A series of PBEsol calculations with the unnamed code was used to identify the strain along [11-20] under uniaxial stress at which the density of MnFe2Ni9 (P-3m1) comes to 9.07 g/cm³, within 0.01 g/cm³. Calculations are available only at the following settings: -1.5, 0, +1.5 and +3 %.

At 0 %, the calculation gives 9.00 g/cm³.

It is known that stretching a crystal usually lowers its density. As the value so far was too low, the search moved to -1.5 %, where the result was 9.07 g/cm³. The result is within the tolerance, so no further runs were required.